# Finding the thickness of a film with (11-20) faces that gives PtTeS (P3m1) the wanted surface energy

We want the thickness of a film with (11-20) faces at which PtTeS (P3m1) has a surface energy of 0.825 J/m², give or take 0.005 J/m². I used PET-OMat-S in UPET to find it. At the moment the only settings I can compute are 3.8, 5.8, 7.7 and 9.6 Å.

At 5.8 Å, the first result is 0.685 J/m². The value is below the target. With a single run the direction is unclear, so I tried 7.7 Å. That gives 0.824 J/m². That result meets the target within the tolerance. No further runs are needed.